The task is to find the biaxial strain in the (100) plane at which NiPdPt2Si4 (Pm) has an in-plane stress of −5.35 GPa, within 0.60 GPa. Calculations with PBEsol, run in the unnamed code, provide the answer. The available runs cover -2, -1, +1 and +2 % and nothing in between.

Starting from +1 %, the calculation gives 2.93 GPa. The value so far is too high. Since more stretching needs more tensile stress, the next setting to try is −1 %, which gives −2.89 GPa. Treating the change between the last two runs as linear, we expect the target near −1.8 %. The run at −2 %, the nearest available, gives −5.58 GPa. With the target reached within the tolerance, no further runs are needed. In total the search took three runs.

For reference, the runs appear below in the sequence in which they were made.

<table>
<tr><th>strain (%)</th><th>in-plane stress (GPa)</th></tr>
<tr><td>1</td><td>2.93</td></tr>
<tr><td>−1</td><td>−2.89</td></tr>
<tr><td>−2</td><td>−5.58</td></tr>
</table>